To find where the mean nearest-neighbour distance of Ga4SbAs2P (Pm) equals 2.444 Å within 0.002 Å, we vary the biaxial strain in the (001) plane and calculate each setting with PBE in VASP 6.6.1. We compute this quantity only at -3.6, -2.4, -1.2 and 0 %.

At 0 %, the calculation yields 2.469 Å. With the current value too high, we turn to -2.4 %, because stretching a crystal usually moves its atoms apart. This run yields 2.444 Å. This result lies within the tolerance, and the search ends.